### Search over strain along [0001] under uniaxial stress for a target effective electron mass in Ti3GeO8 (P312)

The question is at which strain along [0001] under uniaxial stress the effective electron mass of Ti3GeO8 (P312) reaches 1.491 mₑ, within 0.004 mₑ. Calculations with PBEsol in the unnamed plane-wave code answer it. Runs are available only at -4.5, -3, -1.5 and 0 %.

Starting at -4.5 %, the calculation gives 1.560 mₑ.

The starting setting was the most extreme one available. Its value exceeded the target. Settings on the far side do not exist, so the search moved the other way. With -1.5 %, the value is 1.492 mₑ.

No further runs are needed. The tolerance is met.